Locating the biaxial strain in the (001) plane at which MnFe3Ni12 (P4/mmm) reaches the wanted volume per atom

This search fixes the biaxial strain in the (001) plane for which MnFe3Ni12 (P4/mmm) reaches a volume per atom of 11.411 Å³, give or take 0.020 Å³. Calculations: MEAM, LAMMPS. The only settings we can calculate are -1.6, -0.8, 0, +0.8 and +1.6 %.

At 0 % the calculation returns 11.243 Å³.

The value so far is too low. Since stretching a crystal usually gives it more volume, the next run moves to +0.8 %, which gives 11.332 Å³.

A straight line through the last two runs reaches the target at about +1.51 %. The nearest available setting is +1.6 %, and it gives 11.421 Å³.

This is within the tolerance, so the search stops here.